Using PBEsol in VASP 6.6.1, we vary the thickness of a film with (010) faces for AlGa3As2P2 (Cm) until its ionisation energy comes to 5.29 eV, within 0.01 eV. Runs are possible only at the following settings: 3.9, 5.9, 7.9 and 9.8 Å.

Starting at 9.8 Å, we get 5.22 eV. Starting from an extreme setting gave a value that is too low. That leaves settings on one side only, and the next run, with 5.9 Å, gives 5.29 eV. That is close enough to the target of 5.29 eV, and the search stops.